Tuning the volume per atom of Si2Ge (P-3m1) by biaxial strain in the (0001) plane

At what biaxial strain in the (0001) plane does the volume per atom of Si2Ge (P-3m1) reach 21.2 Å³, within 0.1 Å³? Calculations with Tersoff in LAMMPS 22 Jul 2025 were used to find out. Calculations are available only at the following settings: -2, -1, 0, +1 and +2 %.

Starting from 0 %, the first result is 20.9 Å³.

The value so far is too low. Since stretching a crystal usually gives it more volume, the next setting to try is +1 %, which gives 21.2 Å³.

With 21.2 Å³ at +1 %, the target of 21.2 Å³ is met. In total the search used two runs.